I wanted to know at which biaxial strain in the (001) plane the density of Fe6CoPt (P4/mmm) reaches 10.51 g/cm³, within 0.01 g/cm³. I answered this with calculations using EAM in LAMMPS. The answer has to come from runs at 0, +1, +2 and +3 %, as I cannot run at any other setting.

The first run, at 0 %, gives 10.64 g/cm³. The current value is too high. From physics, stretching a crystal usually lowers its density. The next setting is therefore +2 %, and there the value is 10.51 g/cm³. That result lies close enough to the target of 10.51 g/cm³, and the search stops after two runs.